The bulk modulus of crystals of space group P-3m1: a targeted screening

The task is to find, among 13 crystals of space group P-3m1, a crystal with a bulk modulus of 57.80 GPa to within 7.00 GPa. Each candidate is calculated in turn with PBEsol in Quantum ESPRESSO. For each candidate, the mean nearest-neighbour distance has already been calculated, and these values are collected in the following table.

| candidate | mean nearest-neighbour distance (Å) |
|---|---|
| KTlI2 | 3.471 |
| ScGaCu2O4 | 1.882 |
| KTlBr2 | 3.270 |
| Ba2SrHg3 | 3.452 |
| Ba3ZnCd2 | 3.537 |
| Y3MgTl2 | 3.151 |
| KTlCl2 | 3.127 |
| YSc2N3 | 2.285 |
| Ca3Tl2Cd | 3.268 |
| SrAl2Si2 | 2.641 |
| CaZn2P2 | 2.501 |
| CsKBr2 | 3.376 |
| AlGa2InO6 | 1.961 |

For crystals of space group P-3m1, earlier results indicate that the bulk modulus is mostly lower where the mean nearest-neighbour distance is larger, and the search made use of this. For the first candidate, Ca3Tl2Cd, the calculation gives 37.40 GPa. This is too low, so a crystal with a smaller mean nearest-neighbour distance comes next: KTlCl2, whose mean nearest-neighbour distance is 3.127 Å. It gives 20.77 GPa. The result for KTlCl2 runs against the rule of thumb and away from the target, indicating that the mean nearest-neighbour distance does not fully determine it. The search proceeds. To raise the result, we choose a crystal with a smaller mean nearest-neighbour distance, SrAl2Si2 at 2.641 Å, which gives 62.40 GPa. Its value matches the target of 57.80 GPa within the tolerance, so this crystal is the one the search was looking for.